The aim here is to find the pressure at which the mean nearest-neighbour distance of InPd (CsCl type) reaches 2.765 Å, within 0.003 Å. The calculations use PBEsol in GPAW. The settings available for the runs were 0, 3, 6 and 9 GPa, and no others.

Our first run is at 9 GPa, and it comes out at 2.758 Å.
The value so far is too low. Since pressure usually brings the atoms closer together, the next setting should lie on the side that corrects this, so we try 6 GPa, which gives 2.774 Å.
Neither 6 GPa nor 9 GPa brings the result within the tolerance, although the target of 2.765 Å lies between the two, and no setting sits between them. The best we can do is 9 GPa, which gives 2.758 Å. Drawing a straight line between the two results, the target would be reached at about 7.7 GPa.